How the share of Si replaced by Ge controls the density of states near the Fermi level of WSi2 (I4/mmm)

We want to know the share of Si replaced by Ge for which the density of states near the Fermi level of WSi2 (I4/mmm) comes to 0.28 states/eV per atom within 0.01 states/eV per atom. Calculations with PBEsol, carried out in the unnamed code, will tell us. The calculations in this exercise can only be run at the following settings: 0, 25, 50, 75 and 100 %.

The first calculation, at 50 %, yields 0.20 states/eV per atom. The value lies below the target. Since one run does not show the direction, we try 75 % next, which gives 0.24 states/eV per atom.

Since the last step helped but fell short, we take a further step to 100 %. The result is 0.28 states/eV per atom. That is close enough to the target of 0.28 states/eV per atom, and the search stops after three runs.